For AlInBiAs (R3m), which share of As replaced by P gives a Debye temperature of 232.6 K within 1.0 K? Calculations with PET-OMat-S+D3(BJ) in UPET answer this. The run grid is fixed at 0, 33.3, 66.7 and 100 %. Points between these settings cannot be run.

The first run is at 0 %. It gives 213.3 K. The first run used a setting at the end of the range. Its result was too low. Only settings on one side remain. The next run uses 66.7 %. It gives 225.2 K. Still short of the target. We continue in the same direction to 100 % and get 232.5 K. This falls within the tolerance, and the search is done.